This section seeks the share of As replaced by Sb that brings the mean nearest-neighbour distance of InAs (zinc blende) to 2.6827 Å, within 0.0100 Å. The calculations are done with PBE in CP2K 2026.2. Within this work, runs are possible at 0, 25, 50, 75 and 100 % and at no other settings.

The first run, at 75 %, gives 2.7858 Å. The value is too high. Which way to move is not yet known from one run, so 25 % is tried next and gives 2.7253 Å.

Still short of the target after a step in the right direction, the search goes on to 0 %. The result is 2.6896 Å. Since this result is close enough to the target of 2.6827 Å, the search ends.